**Screening of crystals of space group Fm-3m by minimum direct gap**

The aim was to find which of 15 crystals of space group Fm-3m had a minimum direct gap of 3.54 eV, within 0.20 eV. The minimum direct gap was calculated with PBEsol in FLEUR for one candidate at a time. Before these calculations, the structures were relaxed with r2SCAN.

The candidates are listed below together with their mean atomic mass, which was known in advance.

| candidate | mean atomic mass (u) |
|---|---|
| Li2PtH6 | 23.9 |
| K3Sb | 59.8 |
| Cs2PbCl6 | 76.2 |
| Na2LiScCl6 | 31.1 |
| Ba2TiPbO6 | 62.6 |
| K2SiF6 | 24.5 |
| ZrTiPb2O6 | 64.9 |
| Mg2ZrPbO6 | 44.3 |
| Li2NbBiO6 | 41.2 |
| Cs2TiCl6 | 58.5 |
| Rb2KInF6 | 43.9 |
| Sr2ZrHfO6 | 54.1 |
| Na2PtI6 | 111.4 |
| K2AgBiCl6 | 60.8 |
| Ba2TaAsO6 | 62.7 |

For crystals of space group Fm-3m, previous results indicated that the mean atomic mass and the minimum direct gap mostly moved in opposite directions, those with a higher mean atomic mass having a smaller minimum direct gap. This informed the selection. Cs2PbCl6 was calculated first, and its minimum direct gap was found to be 1.36 eV. As the value fell short of the target, the next candidate was Sr2ZrHfO6, whose mean atomic mass was lower at 54.1 u. The result was 3.47 eV. This crystal satisfied the requirement of 3.54 eV, and the search closed after two runs.